# Solution: choosing among crystals of space group P-43m by band gap

Using LDA in VASP, we calculate the band gap of 13 crystals of space group P-43m one by one until we find a band gap of 0.873 eV within 0.040 eV.

The table below lists the formation energy for each candidate, taken from earlier calculations.

| candidate | formation energy (eV/atom) |
|---|---|
| Na2Cd3Te4 | −0.49 |
| Na2Zn3Te4 | −0.40 |
| Fe4N | 0.02 |
| Na2Ca3Te4 | −1.18 |
| Hg4Te3Se | −0.15 |
| Mg4GeBr4 | −0.92 |
| Cd4Te3Se | −0.39 |
| Mg3Pd3P4 | −0.41 |
| TaSi3Ge4 | 0.42 |
| In4SbP3 | −0.14 |
| Si4GeC3 | 0.19 |
| Zn4Te3Se | −0.44 |
| Ca4SiBr4 | −1.48 |

What we know from crystals of space group P-43m is that a higher formation energy tends to come with a smaller band gap. The choice of candidates follows from this.

1. Starting with Cd4Te3Se, we find a band gap of 0.471 eV.
2. With the value too low, the next choice is Na2Cd3Te4, which has a lower formation energy of −0.49 eV/atom and gives 0.896 eV.

This crystal matches the target of 0.873 eV, and the search ends after two runs.